# Sheets that contain sulfur and the search for a wanted ionisation energy

Which of 11 sheets that contain sulfur has an ionisation energy of 4.93 eV, within 0.06 eV? We calculate the ionisation energy with PBE in PySCF, one candidate at a time. Before these calculations, we relax the crystal structures with PBE+D3(BJ).

For each candidate, the band gap is already known from previous calculations. The table collects these values.

\begin{tabular}{lrr}
\hline
candidate & form & band gap (eV) \\
\hline
HfS2 & 4 layers & 1.173 \\
WS2 & 5 layers & 1.027 \\
WMoS4 & 2 layers & 1.201 \\
MoS2 & 3 layers & 1.006 \\
SnS2 & 2 layers & 1.433 \\
WSeS & 4 layers & 0.862 \\
Hf3SeS5 & single layer & 1.195 \\
PtS2 & single layer & 1.851 \\
Mo2Se3S & 2 layers & 1.163 \\
Au2WS4 & 2 layers & 0.920 \\
In2SeS & 4 layers & 0.843 \\
\hline
\end{tabular}

Within sheets that contain sulfur, a crystal with a larger band gap mostly also has a higher ionisation energy, according to earlier results. The choice of the next candidate rests on this.

We begin with SnS2, which gives 7.01 eV. The value lies above the target. We therefore choose WSeS, with a smaller band gap of 0.862 eV, and obtain 4.36 eV. The last two results, joined by a straight line, point to a band gap of about 0.985 eV. Of the candidates left, MoS2 (1.006 eV) comes closest, and its calculation returns 5.22 eV. From a linear estimate through the last two points, the target requires a band gap near 0.957 eV. The nearest remaining candidate is Au2WS4, at 0.920 eV, which gives 4.96 eV. Au2WS4 reaches 4.93 eV within the tolerance, at 4.96 eV. This ends the search.